At what pressure does the band gap of KLiH2S2 (P-4m2) equal 4.918 eV to within 0.020 eV? This is determined by G0W0@LDA calculations in ABINIT 10.8.3. Crystal structures were relaxed beforehand with PBEsol. The set of permitted settings is restricted to 0, 4, 8, 12 and 16 GPa.

A first calculation at 0 GPa returns 4.952 eV. With 8 GPa, the next run gives 4.138 eV. This setting was chosen because the first run, made at the outermost available setting, gave a value above the target, which leaves settings on one side only. The runs at 0 GPa and 8 GPa bracket the target, so 4 GPa, lying between them, is calculated next and gives 4.873 eV. The target 4.918 eV is bracketed by the results for the adjacent settings 0 GPa and 4 GPa, and neither result is within the tolerance. Of the two, 0 GPa comes closer, at 4.952 eV. Interpolating linearly, the target would be reached near 1.7 GPa.